Task: find the biaxial strain in the (0001) plane at which GeSnTe2 (R-3m) has a density of 6.57 g/cm³ (tolerance 0.01 g/cm³). Method: LDA, in CP2K 2026.2. Only the settings -0.8, 0, +0.8 and +1.6 % are available for calculation.

First result, at +1.6 %, is 6.51 g/cm³. The value is too low. Given that stretching a crystal usually lowers its density, the appropriate next setting is 0 %. The run with 0 % gives 6.63 g/cm³. The linear estimate is about +0.80 %, and the nearest setting available is +0.8 %. It gives 6.57 g/cm³. That meets the target: +0.8 %, with 6.57 g/cm³, after three runs.